The question is at which thickness of a film with (10-10) faces the minimum direct gap of GaSb (wurtzite) reaches 0.608 eV, to within 0.009 eV. We answer it by calculation with PBEsol in VASP. The calculations are limited to a fixed set of settings, namely 3.7, 7.5, 11.2 and 14.9 Å, and no values in between are available.

The first calculation is done at 14.9 Å. It gives 0.549 eV. The first run used a setting at one end of the available range, and its value came out too low. Only settings on one side remain, so the next run uses 11.2 Å. It gives 0.604 eV. That lies within the tolerance of the target, so the search ends here.